For NbC (rock salt), which pressure gives a Fermi velocity of 8.309 ×10⁵ m/s, to within 0.008 ×10⁵ m/s? Calculations with PBEsol, run in Elk, will tell us. The set of available settings is limited to 0, 2.5, 5 and 7.5 GPa.

A first run at 0 GPa yields 8.209 ×10⁵ m/s. At the extreme setting the value is too low. With no setting further out to try, the search has to continue on the opposite side, and 5 GPa is the next candidate. Its result is 8.310 ×10⁵ m/s. This result is close enough to the target, so no further runs are needed.